## Search over biaxial strain in the (001) plane for a wanted band gap in V2O5 (Pmmn)

At which biaxial strain in the (001) plane does the band gap of V2O5 (Pmmn) reach 2.094 eV, within 0.020 eV? Answered by LDA+U calculations in SIESTA 5.4.2. Geometries come from an earlier relaxation with r2SCAN. Only -3.6, -2.4, -1.2 and 0 % are available as settings.

The first setting, 0 %, gives 1.909 eV. Since the first run already sat at an end of the range and came out too low, the search can only move the other way. -2.4 % gives 2.228 eV. By a linear estimate the target lies at about -1.4 %. Next run at -1.2 %, the nearest setting: 2.095 eV. This is within tolerance, and the search ends after three runs.